### Finding the strain along [010] under uniaxial stress at which Ga4Sb3As (Amm2) reaches a set volume per atom

For Ga4Sb3As (Amm2) I look for the strain along [010] under uniaxial stress that brings the volume per atom to 27.09 Å³, give or take 0.01 Å³, using SevenNet-0+D3(BJ) in SevenNet 0.13.0. I can only run the calculations at -1, -0.5, 0, +0.5 and +1 %.

At 0 % the first run gives 27.18 Å³.

The value so far is too high. Since stretching a crystal usually gives it more volume, I moved to −0.5 %, which gives 27.14 Å³.

The linear estimate from the last two runs is about −1.13 %. Nearest setting available: −1 %. Result: 27.09 Å³.

The result matches the target of 27.09 Å³ closely enough, so I end the search.